# Ti2FeSe2S2 (C2/m): density of states near the Fermi level as controlled by pressure

The aim is to find the pressure at which Ti2FeSe2S2 (C2/m) has a density of states near the Fermi level of 0.45 states/eV per atom (tolerance 0.01 states/eV per atom). Calculations were run with PBEsol in GPAW. The available settings are limited to 0, 5, 10 and 20 GPa.

Starting at 10 GPa, the value obtained is 0.47 states/eV per atom. This is too high, and a single run does not show which direction to take, so a second run is made at 5 GPa. It gives 0.51 states/eV per atom. As the step went in the wrong direction, 20 GPa is tried instead, with a result of 0.41 states/eV per atom. The search ends without a match. The target of 0.45 states/eV per atom lies between the results for 10 GPa and 20 GPa, which are neighbours among the available settings, yet both are outside the tolerance. 10 GPa comes closest with 0.47 states/eV per atom. Interpolating linearly gives roughly 13.3 GPa.